For 9 crystals that contain carbon, the maximum zone-centre phonon frequency without LO shift is calculated with PBEsol in the unnamed plane-wave code, candidate by candidate, until one reaches 1419 cm⁻¹ within 40 cm⁻¹. The following table lists the mean nearest-neighbour distance for each candidate, taken from earlier calculations.

| candidate | structure | mean nearest-neighbour distance (Å) |
|---|---|---|
| TaMo2CN2 | P3m1 | 2.171 |
| Zr2Mo2CN | I-4m2 | 2.087 |
| Zr8Mo4CN3 | P-3m1 | 2.426 |
| Zr3C | R-3c | 2.284 |
| SrC2 | C2/m | 1.750 |
| HfMoCN | P3m1 | 2.199 |
| HfMoC | R3m | 2.150 |
| MgTiCo6C2 | P4/mmm | 2.001 |
| Tl2BC2 | I4/mmm | 1.869 |

The choice of candidate follows a trend from earlier results for crystals that contain carbon: where the mean nearest-neighbour distance is larger, the maximum zone-centre phonon frequency without LO shift is mostly lower.

1. The first candidate is TaMo2CN2, with a maximum zone-centre phonon frequency without LO shift of 704 cm⁻¹.
2. The result is too low, so the next candidate has a smaller mean nearest-neighbour distance: Tl2BC2, with 1.869 Å. It gives 1429 cm⁻¹.

The result is close enough to the target, and the search stops at this crystal.